## The minimum direct gap of AlBN2 (P3m1) as a function of thickness of a film with (11-20) faces: locating a target value

Aim of this experiment: find the thickness of a film with (11-20) faces that brings the minimum direct gap of AlBN2 (P3m1) to 2.46 eV (tolerance 0.04 eV). Method: PBE+D4, as implemented in VASP 6.6.1. For this question, only the settings 4.3, 5.7, 7.1 and 8.6 Å are open to us in the runs.

The starting point is 4.3 Å, with a result of 1.99 eV. The first run used a setting at one end of the available range, and its result came out too low. Only settings on one side are left to try, so the next run uses 7.1 Å. It gives 2.48 eV. This is within tolerance. The answer is 7.1 Å, where the value is 2.48 eV (target 2.46 eV, two runs in total).